The aim is to identify, among 11 crystals of space group P-4m2, one whose volume per atom equals 23.74 Å³ within 0.50 Å³. Each candidate is calculated separately in VASP 6.6.1 using LAK. For all candidates, the mean atomic mass is available in advance, as shown below.

```
candidate  mean atomic mass (u)
InBP2                     46.89
ScInN2                    46.95
Cd2SeS                    83.96
Al2SbAs                   62.66
Zn2SeO                    56.43
GaInN2                    53.14
GaInSb2                  107.02
Be2SeS                    32.26
GaInP2                    61.62
GaInAsP                   72.61
Al2AsN                    35.72
```

In earlier results for crystals of space group P-4m2, those with a higher mean atomic mass have, for the most part, a larger volume per atom. The selection of candidates takes this into account. The search begins with Be2SeS, for which the calculated volume per atom is 16.07 Å³. This lies below the target. With its higher mean atomic mass of 56.43 u, Zn2SeO is calculated next and gives 17.14 Å³. With the value too low, GaInAsP is chosen next for its higher mean atomic mass of 72.61 u. The calculation returns 25.29 Å³. A straight line through the last two results puts the target at a mean atomic mass of about 69.53 u. Among the remaining candidates, Al2SbAs comes nearest, with 62.66 u, and it gives 27.02 Å³. Contrary to expectation, Al2SbAs gives a value further from the target. The mean atomic mass is evidently not the only factor, and the search proceeds. With the value too high, GaInP2 is chosen next for its lower mean atomic mass of 61.62 u. The calculation returns 23.74 Å³. This lies within the tolerance around the target of 23.74 Å³, so this crystal is the one sought. The search required five runs.